Screening crystals of four elements for a given minimum direct gap

The aim is to find, among 11 crystals of four elements, one with a minimum direct gap of 2.01 eV, within 0.10 eV. Candidates are calculated one after the other with PBE in Quantum ESPRESSO 7.5.

The mean atomic mass of every candidate is already known and is listed below.

| candidate | structure | mean atomic mass (u) |
|---|---|---|
| LiCuHgI4 | P222 | 111.2 |
| SiGeC4N8 | P-43m | 18.6 |
| LaSc2AlO6 | R3 | 35.2 |
| NaLiNb2Se6 | R3 | 69.0 |
| KNaP2O6 | R3 | 22.0 |
| CuBiSeO | P4/nmm | 91.9 |
| KNa2AuO2 | Pnnm | 52.3 |
| Sc8AlInN10 | R-3m | 32.1 |
| NbAlPb2O6 | Pmm2 | 63.0 |
| MgHfZn3O6 | R3m | 45.0 |
| ScBe2N2Cl | P-6m2 | 21.1 |

Earlier results for crystals of four elements show that those with a higher mean atomic mass mostly have a smaller minimum direct gap. This guides the choice of candidates.

The first candidate is NaLiNb2Se6. Its minimum direct gap comes out as 0.72 eV. Below target, so the next candidate is KNa2AuO2, with a lower mean atomic mass of 52.3 u. It gives 2.06 eV. The search ends with this crystal.